**The strain along [0001] under uniaxial stress at which YCl3 (P6_3/m) attains a chosen band gap**

For YCl3 (P6_3/m), we searched for the strain along [0001] under uniaxial stress that brings the band gap to 3.828 eV, allowing a deviation of 0.008 eV, using PBEsol as implemented in VASP 6.6.1. Runs are available at -2.4, -1.6, -0.8 and 0 % and at no other settings.

Our first calculation was done at 0 %. It yields 3.986 eV.

Because the first run was already at a limit of the range and came out too high, the remaining choices all fall on one side. −1.6 % was next in line and produced 3.882 eV.

From a straight line through the last pair of results, the target should be reached near −2.43 %. The nearest setting available to us is −2.4 %, and it yields 3.833 eV.

The result falls within the tolerance, so this setting is the one we keep.